How to screen crystals of four elements for a target longitudinal speed of sound

In this example, the question is which of 14 crystals of four elements has a longitudinal speed of sound of 6.566 km/s, within 0.200 km/s. We calculate the longitudinal speed of sound for one candidate at a time, using PET-MAD-S 1.6 in UPET 0.3.1.

Here is the mean nearest-neighbour distance of every candidate, taken from earlier calculations:

```
candidate	mean nearest-neighbour distance (Å)
TaW2SiGe5 (Cm)	2.675
Mg3CdTe3S (Pmm2)	2.648
Ta2NbWS8 (P2/m)	2.418
Na2TiCrO6 (P4/mmm)	1.988
Cu6TeSeS4 (P3m1)	2.258
Al2InB3N6 (P31m)	1.665
Hf3Ti3CN5 (P2/m)	2.176
InAuPdPt (Pmm2)	2.826
LuMgCuAs2 (P3m1)	2.580
YAlGa2N4 (R3m)	2.149
AlGa3Sb2As2 (Amm2)	2.529
Al3B3Sb5P (P3m1)	2.323
InBBiAs (R3m)	2.293
GeSn2Te2Se (P3m1)	2.912
```

Earlier results for crystals of four elements show that those with a larger mean nearest-neighbour distance mostly have a lower longitudinal speed of sound. We can use this to guide the choice. As a first try, Al2InB3N6 gives 8.781 km/s. The value lies above the target. A crystal with a larger mean nearest-neighbour distance is therefore next: Na2TiCrO6, whose mean nearest-neighbour distance is 1.988 Å. It gives 9.088 km/s. Contrary to expectation, Na2TiCrO6 moved the result away from the target. The mean nearest-neighbour distance alone does not decide the outcome, and the search goes on. Because the result is too high, we choose Ta2NbWS8, whose mean nearest-neighbour distance of 2.418 Å is larger. Its result is 5.050 km/s. Next, we draw a straight line through the last two results. It meets the target near a mean nearest-neighbour distance of 2.257 Å, so we take Cu6TeSeS4, the closest remaining candidate at 2.258 Å, and get 4.514 km/s. This time the rule of thumb did not hold: Cu6TeSeS4 took us further from the target. Clearly the mean nearest-neighbour distance is not the only factor, so we go on. Because the result is too low, we choose YAlGa2N4, whose mean nearest-neighbour distance of 2.149 Å is smaller. Its result is 7.709 km/s. Using a straight line through the two latest results, the estimate is a mean nearest-neighbour distance of about 2.188 Å. Of the candidates left, Hf3Ti3CN5 (2.176 Å) is closest, and its result is 6.696 km/s. Here we have found the crystal we wanted, after six runs.